## Screening crystals with the zinc-blende structure by band gap

The target is a band gap of 1.5 eV with a tolerance of 0.1 eV, among 12 crystals with the zinc-blende structure. Calculations use PW91 in PySCF 2.15.1, one candidate at a time. Structure relaxation had been done beforehand with PBE.

The mean atomic mass of each candidate is known in advance and given below.

| candidate | mean atomic mass (u) |
|---|---|
| AlSb | 74 |
| GaAs | 72 |
| SnC | 65 |
| NbN | 53 |
| BP | 21 |
| GeSb | 97 |
| AlN | 20 |
| GeC | 42 |
| BN | 12 |
| AlAs | 51 |
| PtSi | 112 |
| CdTe | 120 |

Earlier calculations on crystals with the zinc-blende structure show mean atomic masses and band gaps mostly moving in opposite directions: a higher mean atomic mass tends to come with a smaller band gap. The search relies on this.

We begin with NbN. Its band gap comes out as 0.0 eV. Since the value falls short of the target, we pick AlN, with a lower mean atomic mass of 20 u. Its result is 3.4 eV. By a linear estimate, the target corresponds to a mean atomic mass of about 38 u. The next candidate is GeC, nearest at 42 u, which gives 1.8 eV. A linear estimate from the last two results places the target near a mean atomic mass of 46 u. The closest candidate left is AlAs, at 51 u, which yields 1.5 eV. The result meets the target, so this crystal ends the search.